**Which of the crystals of space group Fm-3m that contain oxygen has the wanted lattice parameter a?**

The aim is to find, among 12 crystals of space group Fm-3m that contain oxygen, a crystal whose lattice parameter a is 8.0774 Å within 0.0200 Å. We calculate one candidate after another, using PBEsol in CP2K 2026.2.

Each candidate comes with a known mean atomic mass, as listed below.

```
candidate  mean atomic mass (u)
SrMgTi2O6                    30
Ca2ZrTiO6                    32
BaSn2PbO6                    68
NaLaSn2O6                    50
Ba2ZrTiO6                    51
Ba2CaIrO6                    60
BaSrTi2O6                    42
BaBiO3                       79
ZrTiSn2O6                    47
ZrSnPb2O6                    72
Ba2ZrGeO6                    53
Sr2ZrTiO6                    41
```

For crystals of space group Fm-3m that contain oxygen, earlier results suggest that the lattice parameter a is mostly larger where the mean atomic mass is higher. We let this guide the search.

1. We start with Sr2ZrTiO6, which gives 8.0443 Å.
2. Since this falls short, the next candidate should have a higher mean atomic mass. We take BaSrTi2O6, with 42 u, and get 7.9094 Å.
3. BaSrTi2O6 takes us further from the target, which the rule of thumb does not predict. The mean atomic mass alone does not decide the outcome, so the search goes on. To bring the result up, we choose Ba2ZrTiO6, whose mean atomic mass is higher at 51 u. The calculation gives 8.1976 Å.
4. A straight line through the last two results puts the target at a mean atomic mass of about 47 u. Of the candidates left, ZrTiSn2O6 comes nearest (47 u), and it gives 8.0701 Å.

This is the crystal we were looking for, and the search ends here.